Among 16 crystals of three elements, we look for one with a minimum direct gap of 4.00 eV, within 0.10 eV, calculating the minimum direct gap with PBE+D2 in ABINIT for one candidate at a time. The geometries used throughout were relaxed beforehand with PBE+D3(BJ), a different method from the one used for the properties.

Below, the candidates are listed together with their known mean atomic mass.

| candidate | mean atomic mass (u) |
|---|---|
| MoTeS (Cm) | 85.20 |
| Mo3Se2S4 (P1) | 63.78 |
| ZrIN (R-3m) | 77.38 |
| AlB3N4 (Imm2) | 14.43 |
| Mo2Te3Se (P3m1) | 108.95 |
| Al3Ga5Se8 (P3m1) | 66.33 |
| Mo2TeSe3 (P3m1) | 92.74 |
| Al2TeSe (R3m) | 65.13 |
| Mo2SeS3 (P3m1) | 61.18 |
| Ga2TeSe (R3m) | 86.50 |
| In3Se2S (Cm) | 89.08 |
| Ga3Se2S (Cm) | 66.53 |
| Al3Se2S (Cm) | 45.16 |
| AlB7N8 (Cmm2) | 13.42 |
| Zr2Br5Cl3 (P1) | 68.83 |
| Be3CS (P3m1) | 14.22 |

For crystals of three elements, earlier results indicate that the minimum direct gap is mostly smaller where the mean atomic mass is higher. We rely on this when choosing candidates.

1. First in line is AlB3N4. Its minimum direct gap is 2.77 eV.
2. This is too low, so we turn to a crystal with a lower mean atomic mass: AlB7N8, whose mean atomic mass is 13.42 u. It gives 3.99 eV.

The result falls within the tolerance, so this is the crystal the search was after.